### Setting the maximum zone-centre phonon frequency without LO shift of SiC (P6_3mc) by varying the biaxial strain in the (0001) plane

The aim is a maximum zone-centre phonon frequency without LO shift of 1123 cm⁻¹ for SiC (P6_3mc), within 2 cm⁻¹. The biaxial strain in the (0001) plane required is searched for with EDIP in LAMMPS. Calculations are available for -2.4, -1.2, 0, +1.2 and +2.4 % only.

The search is started at +2.4 %, which gives 1087 cm⁻¹.

The first run was made at the extreme setting and gave a value that is too low, so only settings on one side remain. The next run, at +1.2 %, gives 1091 cm⁻¹.

The change was in the right direction but too small. A run further on, at -1.2 %, gives 1110 cm⁻¹.

A linear estimate from the last two runs places the target at about -2.8 %, so the nearest available setting, -2.4 %, is used. It gives 1124 cm⁻¹.

With this, the tolerance is satisfied. In total, four runs were made.